The question addressed here was at which biaxial strain in the (11-20) plane the band gap of ScInO3 (P3m1) would equal 2.110 eV to within 0.010 eV. It was answered with LDA calculations in FLEUR MaX-R8.1. Before the properties were calculated, each structure had been relaxed at the r2SCAN level. The grid of settings comprised -2.4, -1.2, 0, +1.2 and +2.4 % only.

A first calculation was made at -1.2 % and gave 2.147 eV. A second run was needed to determine the direction, because the value was too high. At +1.2 % it gave 2.031 eV. From the last two points, a linear estimate put the target at roughly -0.4 %. The closest setting, 0 %, was used next and gave 2.112 eV. The result met the target of 2.110 eV within the tolerance, so no further runs were made.